Matching a target formation energy within crystals of space group F222

This search covers 14 crystals of space group F222. It looks for a formation energy of -0.2844 eV/atom, within 0.0200 eV/atom. Each run is a SevenNet-0 calculation in SevenNet for a single candidate.

Input data: the mean nearest-neighbour distance of each candidate, from earlier calculations.

```
candidate     mean nearest-neighbour distance (Å)
HfCoNiSi2                                   2.370
VNiSi2Ge2                                   2.587
TiVGe4                                      2.628
ZrTiSi4                                     2.577
Hf3Co4Ni2Si6                                2.368
LuVGe4                                      2.726
ScVGe4                                      2.695
HfNiSi2Ge2                                  2.683
ScTaGa2As2                                  2.716
TiNiSi2Ge2                                  2.618
TiSiGe                                      2.613
TiVSi4                                      2.526
TiNbGe4                                     2.680
TiWSi2Ge2                                   2.591
```

Among crystals of space group F222, a larger mean nearest-neighbour distance mostly goes with a higher formation energy. Earlier results show this. The search uses it as a guide.

1. The first candidate is Hf3Co4Ni2Si6. Its formation energy comes out as -0.7905 eV/atom.
2. Since the value is too low, TiVGe4 follows. Its mean nearest-neighbour distance of 2.628 Å is larger. The calculation gives -0.3349 eV/atom.
3. The target should lie near a mean nearest-neighbour distance of 2.657 Å, by a straight line through the last two results. TiNbGe4 has 2.680 Å, the nearest value left. The calculation gives -0.4268 eV/atom.
4. The rule of thumb fails for TiNbGe4. Its result lies further from the target. Other factors besides the mean nearest-neighbour distance matter. Since the value is too low, LuVGe4 follows. Its mean nearest-neighbour distance of 2.726 Å is larger. The calculation gives -0.2768 eV/atom.

This crystal is the one sought. The search ends after four runs.